# The volume per atom of crystals of the CsCl type: a search for a given value

Calculations with RPBE+D4 in VASP were made, one candidate at a time, to find which of 10 crystals of the CsCl type reached a volume per atom of 23.4 Å³, within 0.8 Å³.

Each candidate's mean atomic mass was available in advance and is shown in the table below.

| candidate | mean atomic mass (u) |
|---|---|
| AlNi | 43 |
| TiAl | 37 |
| PbSe | 143 |
| LiF | 13 |
| AlRu | 64 |
| PbTe | 167 |
| PbS | 120 |
| AlFe | 41 |
| CsI | 130 |
| InPd | 111 |

For crystals of the CsCl type, a higher mean atomic mass had mostly coincided with a larger volume per atom in earlier results, so candidates were selected with this in mind. First, AlRu was calculated, with a result of 13.1 Å³. As the result lay below the target, InPd was taken next for its higher mean atomic mass of 111 u, and it gave 17.5 Å³. Since the result was too low, the next candidate was chosen with a higher mean atomic mass. This was PbSe (143 u), which gave 25.7 Å³. A linear estimate from the last two results put the target near a mean atomic mass of 134 u. The closest remaining candidate was CsI (130 u), which gave 51.7 Å³. The calculation for CsI did not follow the rule of thumb and led away from the target, so the mean atomic mass was not the only factor. Further candidates were then tried. To bring the value down, the search moved to a lower mean atomic mass: PbS, with 120 u, gave 23.4 Å³. It was thus the crystal the search had aimed at, and no further candidates were examined.